This section determines the pressure for which Hf2TiMoSi4 (Pmmm) attains a change in volume per atom of -2.766 %, to within 0.300 %, using r2SCAN calculations in VASP 6.6.1. The calculations are possible at the settings 4, 8, 12 and 16 GPa and at no others.

At 8 GPa, the first run gives a value of -5.187 %.

The value lies below the target. Since one run alone does not indicate the direction to take, a second calculation is done at 12 GPa, which gives -7.288 %.

A linear estimate from the last two points puts the target at roughly 3.4 GPa. The next run is therefore made at 4 GPa, the nearest available setting, and gives -2.805 %.

The value now agrees with the target of -2.766 % within the tolerance, and the search is complete after three runs.